**Dependence of the volume per atom of MgSnN2 (R3m) on strain along [0001] under uniaxial stress**

We determine the strain along [0001] under uniaxial stress at which the volume per atom of MgSnN2 (R3m) reaches 14.67 Å³, within 0.01 Å³, using PBE calculations in Quantum ESPRESSO 7.5. Calculations are available only at 0, +1, +2 and +3 %.

Starting at 0 %, we obtain 14.49 Å³. It is known that stretching a crystal usually gives it more volume. As the result was too low, the search moved to +2 % and obtained 14.68 Å³. This value falls within the tolerance, and no further runs are needed.